# Screening crystals that contain aluminium for a specified formation energy

Among 11 crystals that contain aluminium, we seek a formation energy of -0.90 eV/atom, allowing a deviation of 0.04 eV/atom. Calculations with r2SCAN in VASP proceed one candidate at a time. For every candidate the mean atomic mass is already known. The table gives it.

```
candidate	structure	mean atomic mass (u)
AlBSbAs	Pm	59
TiTaAl2	I4/mmm	71
AlCuPd2	I4/mmm	76
Ti5Al2C3	R-3m	33
TiAl4Co6Mo	I4/mmm	50
Nb2AlC	P6_3/mmc	56
Al3Ga3Sb5As	P3m1	81
Al2SiO5	Cmcm	20
Al2InAs2N	I-4m2	55
ScAl2GaAs4	I4/mmm	59
ScAl6Ga4InN12	P1	32
```

For crystals that contain aluminium, previous results indicate that mean atomic mass and formation energy mostly rise together, so that a higher mean atomic mass points to a higher formation energy. This serves as a guide in the search.

The search starts with Al3Ga3Sb5As. Its formation energy is -0.26 eV/atom.

We are above the target and move to TiTaAl2, whose mean atomic mass of 71 u is lower. This gives -0.39 eV/atom.

From a linear estimate through the last two points, the target requires a mean atomic mass near 32 u. The nearest remaining candidate is ScAl6Ga4InN12, at 32 u, which gives -1.20 eV/atom.

A linear estimate from the last two results places the target near a mean atomic mass of 46 u. We take TiAl4Co6Mo, the closest of those left at 50 u, and obtain -0.38 eV/atom.

Drawing a straight line through the two latest results, we expect the target at a mean atomic mass of roughly 39 u. Ti5Al2C3, with 33 u, lies nearest among the rest. It yields -0.88 eV/atom.

With this crystal the search reaches its goal. It takes five runs in all.